Among 12 crystals that contain scandium, we looked for one with a formation energy of −0.9210 eV/atom, within 0.0900 eV/atom. The formation energy was calculated with LDA in CP2K, candidate by candidate.

Each candidate came with a known mean atomic mass, shown below.

| candidate | structure | mean atomic mass (u) |
|---|---|---|
| ScAlGa2In2N6 | P1 | 43.76 |
| Sc3AlN4 | Imm2 | 27.23 |
| ScGeSbS4 | I-4m2 | 52.51 |
| Sc2SnPbO6 | R3 | 51.18 |
| ScS | rock salt | 38.51 |
| Y2Sc2AlInN6 | P2/m | 41.13 |
| Sc4Te3Se3 | P2/m | 79.95 |
| ScIn3O6 | Cm | 48.54 |
| ScGeBiTe4 | I-4m2 | 119.57 |
| ScGaO3 | C2/m | 32.54 |
| Sc2Te2Se | R-3m | 84.82 |
| Sc2AlGa4InAs8 | Pm | 69.37 |

Among crystals that contain scandium, a higher mean atomic mass had mostly gone with a higher formation energy in earlier results. We used this to choose. A first calculation on Y2Sc2AlInN6 gave a formation energy of −1.6372 eV/atom. The result was below the target. We chose Sc2AlGa4InAs8, whose mean atomic mass was higher at 69.37 u. It gave −0.4019 eV/atom. The linear estimate gave a mean atomic mass of about 57.50 u. ScGeSbS4, at 52.51 u, was the nearest candidate left. Its result was −0.8750 eV/atom. This was the crystal we were looking for. The search stopped.